For SiN2 (Pa-3), the thickness of a film with (110) faces was sought at which the mean nearest-neighbour distance equals 1.599 Å to within 0.001 Å, using UPET with PET-OMat-S. Calculations are available only at 4.7, 6.3, 7.9 and 9.4 Å.

An initial calculation at 4.7 Å resulted in 1.576 Å.
A value that was too low was obtained with the first run, which used an extreme setting. Settings on one side only are left to be tried. 6.3 Å was run next and yielded 1.599 Å.
The target of 1.599 Å is thereby met within the tolerance, and the search was stopped.